# A target band gap among crystals of space group P2

The question here is which of 10 crystals of space group P2 has a band gap of 0.83 eV, within 0.20 eV. We calculate the band gap for one candidate at a time, using SCAN in VASP 6.6.1. The crystal structures had been relaxed with PBE before these calculations.

Below are the candidates together with their known mean atomic mass.

| candidate | mean atomic mass (u) |
|---|---|
| NbAl4Mo | 49.46 |
| NaAlMo2O8 | 30.82 |
| AlAgMo2O8 | 37.90 |
| TaSi2Ge2PbC2 | 76.70 |
| Y2TaNbO8 | 48.30 |
| HfSiGeTe6 | 116.09 |
| SiGe2SnO8 | 35.00 |
| HfSiGeS6 | 52.40 |
| HfSiGeSe6 | 83.67 |
| ZrSiGeO6 | 31.99 |

In crystals of space group P2, as earlier results show, the band gap mostly decreases as the mean atomic mass becomes higher. This served as our guide in the search.

First we calculate ZrSiGeO6 and obtain 4.96 eV. Too high, so we move to a higher mean atomic mass. The candidate HfSiGeSe6 has 83.67 u and gives 0.93 eV. This is within the tolerance of the target value, so this crystal is the one we wanted and no further candidates need to be checked.